Among 9 crystals that contain aluminium, we look for one with a band gap of 6.785 eV ± 0.100 eV. Candidates are calculated one by one with r2SCAN in VASP. The geometries come from a prior relaxation with PBE. The following table gives the mean atomic mass, already known, for each candidate.

```
candidate   structure  mean atomic mass (u)
Mn3Al3Rh2       P-6m2                    56
LaScAlBiO6         R3                    52
Al2O3            R-3c                    20
AlIn3N4           R3m                    53
AlIn4As3P2        R3m                    77
Al4NiCu2Pt       Pmmm                    61
ScAlGa4N6        P3m1                    36
Al3Ag2           C2/m                    59
CsLaAl2Ge2       Pmm2                    79
```

The choice follows a trend from earlier results for crystals that contain aluminium: where the mean atomic mass is higher, the band gap is mostly smaller. For Mn3Al3Rh2, the first candidate, the calculated band gap is 0.000 eV. The result lies below the target. A crystal with a lower mean atomic mass comes next, Al2O3 (20 u), and gives 6.758 eV. This crystal is the match, and the search concludes.